The aim here is to find the strain along [0001] under uniaxial stress that gives GaAlAs2 (P3m1) a density of 4.349 g/cm³, within 0.005 g/cm³. All runs use PBEsol, in GPAW. The calculations cover only the settings 0, +1.2, +2.4 and +3.6 %.

The search starts at 0 %. This gives 4.452 g/cm³. So far the value is too high. It is known that stretching a crystal usually lowers its density. The search therefore moves to +2.4 %, which gives 4.385 g/cm³.

By a linear estimate from the last two runs, the target lies at about +3.7 %. The next run is at +3.6 %, the closest setting. It gives 4.351 g/cm³. This lies close enough to the target of 4.349 g/cm³. The search stops after three runs.

The following table gives every run in this section, in the order in which it was carried out.

```
strain (%)  density (g/cm³)
0                     4.452
2.4                   4.385
3.6                   4.351
```